The question is at which pressure the density of Ta5NbRu6 (C2/m) comes to 14.492 g/cm³, within 0.020 g/cm³. It is settled by PBEsol calculations run in VASP 6.6.1. The settings open to us are limited to 0, 2, 4 and 6 GPa.

First run at 6 GPa gives 14.602 g/cm³.

Pressure raises the density. With the current value too high, that points to 4 GPa, which gives 14.500 g/cm³. Close enough to 14.492 g/cm³, and the search stops here.